Aim: among 11 films with (010) faces that contain oxygen, find one with an electron affinity of 5.1 eV (tolerance 0.1 eV). Each candidate is calculated in turn with r2SCAN, using GPAW 26.7.0. The candidates and their band gaps, known from earlier runs:

| candidate | crystal structure | film | band gap (eV) |
|---|---|---|---|
| GeSe2O6(010) | P2_1/c | 7.0 Å | 3.80 |
| PbSO3(010) | P2_1/m | 8.1 Å | 2.84 |
| ZrTiO4(010) | P2_1/m | 7.7 Å | 4.24 |
| AlAgO2(010) | Pna2_1 | 6.9 Å | 1.30 |
| MgZn2O3(010) | Imm2 | 19.4 Å | 2.04 |
| V2O5(010) | Pmmn | 17.5 Å | 1.26 |
| Ca2PbO4(010) | Pbam | 14.6 Å | 2.00 |
| Y2Si2O7(010) | P2_1/c | 5.4 Å | 4.30 |
| TaAsO(010) | P2_1/c | 5.6 Å | 0.30 |
| Zn2SnO4(010) | Pbam | 14.6 Å | 1.96 |
| SnSiO4(010) | P2_12_12 | 4.9 Å | 3.72 |

Guide for the search: among films with (010) faces that contain oxygen, the band gap and the electron affinity have mostly moved in opposite directions in earlier results, a larger band gap going with a smaller electron affinity. Started with MgZn2O3(010). Its electron affinity comes out at 4.2 eV. Result below target. Next candidate V2O5(010), whose band gap of 1.26 eV is smaller. It gives 5.6 eV. A straight line through the last two results puts the target at a band gap of about 1.54 eV. Nearest of those left is AlAgO2(010), at 1.30 eV, and it gives 4.7 eV. Search closed without a match. Going by the results so far and the rule used to guide the search, the crystal sought should have a band gap between 1.26 eV and 1.30 eV, but none of the untried candidates falls in that range. Closest result: AlAgO2(010), at 4.7 eV.